Target elastic constant C12 among crystals that contain tin

Which of 15 crystals that contain tin has an elastic constant C12 of 38.32 GPa, within 6.00 GPa? Candidates are calculated one at a time with PET-OMAD-S in UPET.

Each candidate's volume per atom, as obtained in earlier calculations, is given here.

| candidate | structure | volume per atom (Å³) |
|---|---|---|
| ZnBeGeSnP4 | I-4 | 19.592 |
| NbSi2SnC2 | P3m1 | 14.664 |
| CdSn3Se4 | R-3m | 25.310 |
| HfSn5N8 | F-43m | 13.181 |
| Si6SnC | R3m | 18.599 |
| Ge2Sn2TeSe3 | P4/mmm | 25.177 |
| Si6SnPb | R3m | 23.623 |
| CsSnI2Br | P4/mmm | 43.189 |
| Si9Sn5 | R3m | 24.801 |
| Cs2CdSnCl6 | P4/mmm | 30.816 |
| MoSnSe4 | I-4 | 29.872 |
| Pt3Sn | Cu3Au type | 16.042 |
| Ge4SnPb | I-4m2 | 27.589 |
| SnSiO4 | I-4 | 17.803 |
| SnP | rock salt | 20.918 |

Earlier results for crystals that contain tin indicate that those with a larger volume per atom mostly have a lower elastic constant C12, and the search uses this. Starting with Si6SnPb, the result is 49.20 GPa. This is too high, so the next candidate has a larger volume per atom: Ge2Sn2TeSe3, with 25.177 Å³. It gives 4.91 GPa. Next, with a smaller volume per atom: Si9Sn5 (24.801 Å³), giving 41.73 GPa. This crystal is the match, found after three runs.